Locating a target volume per atom for CdTe (zinc blende) by scanning the isotropic strain

For CdTe (zinc blende), the isotropic strain giving a volume per atom of 36.43 Å³ within 0.30 Å³ is sought through PBEsol calculations in the unnamed plane-wave code. The accessible settings are limited to -2, -1.5, 0, +1, +2 and +3 %.

Starting from 0 %, the result is 34.15 Å³.

At this stage the result is too low. It is known that a stretched lattice has more volume per atom. The search therefore moves to +3 %, which yields 37.32 Å³.

From a straight line through the two latest results, the target lies near +2.16 %. We use +2 %, the closest setting, and obtain 36.24 Å³.

Since this matches the target of 36.43 Å³ within the tolerance, no further runs are needed.